One of 14 crystals that contain germanium with a minimum direct gap of 0.9 eV, within a tolerance of 0.2 eV, is sought. The candidates are calculated in turn with r2SCAN, using VASP 6.6.1.

The table below lists the mean nearest-neighbour distance of the candidates, as obtained in earlier calculations.

```
candidate,mean nearest-neighbour distance (Å)
GeC3O8 (C2),1.40
CaGeO3 (R-3c),1.83
SiGe7 (Cmm2),2.42
HfSi2GeO8 (C2),1.66
GePbSb2TeSe4 (Cm),2.67
Si3Ge (Fmm2),2.36
BaAg2GeSe3S (Cm),2.51
Si11GeN16 (P1),1.73
MgGeN2 (I-42d),1.92
ZrSi2Ge4SnO16 (Cm),1.86
Si11Ge (C2),2.36
Si2GeSnO8 (C2/m),1.82
SiGeSn2O8 (Cmm2),1.87
Si2GePbO8 (C2),1.67
```

For crystals that contain germanium, a larger mean nearest-neighbour distance has mostly been found to go with a smaller minimum direct gap in earlier results, and the choice of the next candidate is guided accordingly.

The calculation is first performed for SiGeSn2O8, yielding a minimum direct gap of 2.3 eV. To lower the result, a crystal with a larger mean nearest-neighbour distance is required, and Si11Ge, with 2.36 Å, is selected. It gives 0.9 eV. The target of 0.9 eV is met within the tolerance, and the search among the crystals ends here.